**Finding the shear strain between [1-100] and [0001] at which ZnS (wurtzite) reaches a chosen band gap**

For ZnS (wurtzite), the question is what shear strain between [1-100] and [0001] gives a band gap of 3.96 eV, within 0.01 eV. Runs at different settings were calculated in the unnamed code with HISS. It should be kept in mind that runs are possible only at 0, +2.25, +4.5 and +6.75 %.

The first run, at +4.5 %, gives 3.91 eV. The result lies below the target, but with only one run it is not clear which way to move. A second run at +2.25 % gives 3.96 eV. Since this lies within the tolerance, no further runs are needed.